Target lattice parameter a of FePd (CsCl type): search over pressure

For FePd (CsCl type), the pressure is to be found at which the lattice parameter a equals 2.9489 Å to within 0.0010 Å. The question is answered by calculations with EAM, using LAMMPS 22 Jul 2025. No settings other than 0, 1.5, 3 and 4.5 GPa were considered in the calculations.

The value obtained in the first run, at 0 GPa, is 2.9736 Å. The next run used 1.5 GPa, which gave 2.9650 Å. This setting was chosen on the side indicated by physics, since pressure usually shortens the lattice parameters and the preceding value was too high. The last two runs, joined by a straight line, place the target at about 4.3 GPa. At 4.5 GPa, the nearest setting available, 2.9486 Å is obtained. The target 2.9489 Å is thereby reached within the tolerance, and no further runs were made.